The question is at which pressure the density of TiSi2GeO8 (P3m1) reaches 2.45 g/cm³, within 0.01 g/cm³. Calculations with r2SCAN in VASP answer it. Only the settings 0, 5, 10, 15 and 20 GPa are available for runs.

A first calculation at 0 GPa yields 2.16 g/cm³. The value so far is too low. It is known that pressure raises the density. The next setting is chosen on the side this points to. That setting is 10 GPa. It gives 2.32 g/cm³. Drawing a straight line through the last two results gives about 18.1 GPa. The closest setting available is 20 GPa. It yields 2.45 g/cm³. The tolerance is met. The search is complete after three runs.